### A search of crystals that contain selenium for a prescribed formation energy

The aim is to identify, among 10 crystals that contain selenium, a crystal with a formation energy within 0.04 eV/atom of -1.50 eV/atom. The formation energy is obtained with LDA in VASP 6.6.1 for a single candidate at a time. Each candidate is listed below with its mean atomic mass, a quantity already known:

```
candidate    structure  mean atomic mass (u)
Zn5HgSe6          P3m1                    83
K2SeO           P6_3mc                    43
ZnCdHgSe3         Imm2                   103
ZnHg3Te2SeS         Cm                   129
TeSeO6          P6/mmm                    38
Lu2ScGaSe6       P-6m2                    94
In2TeSe          P-3m1                   109
Mg8SeS7           P3m1                    31
Bi2SeO2         I4/mmm                   106
K2Sn2Se5          C2/c                    79
```

Earlier results for crystals that contain selenium show that those with a higher mean atomic mass mostly have a higher formation energy. This guides the choice of candidates.

The first candidate is Bi2SeO2, for which the formation energy comes out as -1.22 eV/atom.

As the result exceeds the target, the next candidate should have a lower mean atomic mass. Zn5HgSe6, with 83 u, gives -0.57 eV/atom.

This runs counter to the guiding tendency: Zn5HgSe6 is further from the target than before. The mean atomic mass accounts for the result only in part, and the search continues. As the result exceeds the target, the next candidate should have a lower mean atomic mass. Mg8SeS7, with 31 u, gives -1.48 eV/atom.

The target is reached by Mg8SeS7, with -1.48 eV/atom. A total of three runs was needed.